We used GPAW with PBEsol to work out which pressure gave TiVMnFe (P4mm) a lattice parameter a of 2.8761 Å, allowing 0.0020 Å either way. Only the settings 0, 2.5, 5 and 10 GPa are admissible for the calculations.

We opened with a run at 5 GPa. It returned 2.8611 Å.

Since pressure usually shortens the lattice parameters, and our value was too low, we went to 0 GPa next. It came out at 2.8805 Å.

We had the target bracketed by 0 GPa and 5 GPa, so we picked 2.5 GPa from the range between them and got 2.8706 Å.

In the end no setting worked. The target of 2.8761 Å lay between the results for 0 GPa and 2.5 GPa, which were neighbours, but neither result fell within the tolerance. The closer one was 0 GPa, with 2.8805 Å. A straight line between the two results reached the target at about 1.1 GPa.